To find where the volume per atom of Pb4SeS3 (Cmmm) equals 28.44 Å³ within 0.10 Å³, we vary the biaxial strain in the (001) plane and calculate each setting with PBE in the unnamed plane-wave code. We compute this quantity only at -3, -1.5, 0, +1.5 and +3 %.

At 0 %, the calculation yields 27.85 Å³.

With the current value too low, we turn to +1.5 %, because stretching a crystal usually gives it more volume. This run yields 28.38 Å³.

This result lies within the tolerance, and the search ends.